### Strain along [100] under uniaxial stress as a control parameter for the volume per atom of HfO2 (P4_2/nmc)

The strain along [100] under uniaxial stress at which the volume per atom of HfO2 (P4_2/nmc) reaches 11.35 Å³, within 0.01 Å³, was determined from PBE calculations performed with the unnamed plane-wave code. Runs can be performed only at the settings -1.5, 0, +1.5 and +3 %, and no intermediate values are accessible.

A value of 11.40 Å³ resulted from the initial run at 0 %.

The value obtained so far was too high. Since stretching a crystal usually gives it more volume, the search moved to -1.5 %, which gave 11.35 Å³. The deviation from the target of 11.35 Å³ is smaller than the tolerance, and the search was stopped at this point.